Which pressure brings the mean nearest-neighbour distance of GeBi2Te2S2 (R3m) to 2.889 Å within 0.001 Å? rVV10 runs in the unnamed code decide it. Runs are possible only at 0, 0.5, 1 and 1.5 GPa.

Beginning at 0 GPa: 2.893 Å.

Pressure usually brings the atoms closer together. With the value too high, this points to 1 GPa, which gives 2.883 Å.

The last two points, joined by a straight line, give about 0.40 GPa. Closest available is 0.5 GPa, giving 2.889 Å.

This lies within tolerance. No further runs are needed.